The aim was to find the biaxial strain in the (010) plane at which the volume per atom of Si2GeC (Cm) reached 15.4 Å³, within 0.1 Å³. This was answered with GFN1-xTB calculations in tblite 0.8.0. The set of settings was fixed in advance at -3.6, -2.4, -1.2 and 0 %, so runs could be made at these values only.

The first run, at 0 %, gave 16.2 Å³. So far the value had been too high. It is known that stretching a crystal usually gives it more volume. On that basis -2.4 % was chosen next, and it gave 15.7 Å³. A straight line through the last two runs reached the target at about -3.8 %. The nearest setting available, -3.6 %, gave 15.4 Å³. The value lay within the tolerance, which ended the search.